# Finding the strain along [001] under uniaxial stress that gives ZrHfO4 (P-4m2) a chosen minimum direct gap

We seek the strain along [001] under uniaxial stress at which ZrHfO4 (P-4m2) has a minimum direct gap of 5.905 eV, to within 0.004 eV, and we use G0W0@PBE in ABINIT to find it. A relaxation with PBE precedes these calculations and fixes the crystal structures. The setting must come from the list -1.5, -1, -0.5 and 0 %, as these are the only values at which a run is possible.

The search opens with a run at -1 %. It yields 5.859 eV. We are below the target but cannot yet tell which way to move, so we calculate at -0.5 % as well. This gives 5.907 eV. Here the result reaches the target of 5.905 eV within the tolerance, and the search ends.